The task was to find the pressure at which the mean nearest-neighbour distance of AlCuO2 (P6_3/mmc) reached 1.855 Å, within 0.002 Å. This was determined with SevenNet-0 calculations in SevenNet 0.13.0. Runs were possible only at 0, 5, 10 and 15 GPa.

At 0 GPa, the initial run yielded 1.893 Å. Because pressure usually brings the atoms closer together, and because the value so far was too high, the search continued with 10 GPa. This run gave 1.865 Å. A straight line through the last two runs reached the target at about 13.6 GPa. The nearest available setting was 15 GPa, which gave 1.854 Å. The result met the target of 1.855 Å within the tolerance, so no further runs were made.